## Finding the pressure that gives Au (fcc) a chosen volume per atom

At which pressure does the volume per atom of Au (fcc) reach 17.02 Å³, within 0.08 Å³? We answer this with PBEsol calculations in the unnamed plane-wave code. The calculations cover only the settings -2, 0, 3, 4.2 and 18 GPa.

At 18 GPa, the starting point, the calculation yields 15.68 Å³. So far the value is too low. Given that pressure lowers the volume per atom, the search turns to 4.2 GPa, where the calculation yields 16.64 Å³. A linear estimate from the last two runs places the target near -1.3 GPa. We run at -2 GPa, the closest available setting, and obtain 17.22 Å³. A straight line through the two latest runs meets the target near 0.1 GPa. The closest setting on offer is 0 GPa. It returns 17.02 Å³. The value falls within the tolerance, which concludes the search.